The effective hole mass of crystals of four elements: a screening for a specified value

The question is which of 9 crystals of four elements has an effective hole mass of 1.72 mₑ, within 0.06 mₑ. The effective hole mass is calculated for one candidate at a time with rSCAN in VASP. The crystal structures had been relaxed with PBEsol beforehand.

Earlier calculations provide the band gap for every candidate. These values are given in the following table.

\begin{tabular}{lrr}
\hline
candidate & structure & band gap (eV) \\
\hline
HfTiPb2S6 & Amm2 & 0.77 \\
Sr2TiPbO6 & P4mm & 1.22 \\
AlGa2P2N & Cm & 0.73 \\
CaTi2PbO6 & Imm2 & 2.10 \\
AlGa2Sb2P & I-4m2 & 0.74 \\
ZrHfSn2O8 & P-1 & 3.27 \\
Al3Ga3InAs7 & Cm & 1.31 \\
Sr3NbAlO7 & I4mm & 0.44 \\
Zr2HfSnO8 & P-1 & 3.22 \\
\hline
\end{tabular}

For crystals of four elements, the effective hole mass is mostly larger where the band gap is larger, according to earlier results. This relation informs the selection.

The search starts with Al3Ga3InAs7, for which the calculation gives 0.19 mₑ.

To bring the result up, a candidate with a larger band gap is needed. The next calculation is for ZrHfSn2O8, with a band gap of 3.27 eV, and gives 1.70 mₑ.

This crystal is therefore the one sought, and the search ends here.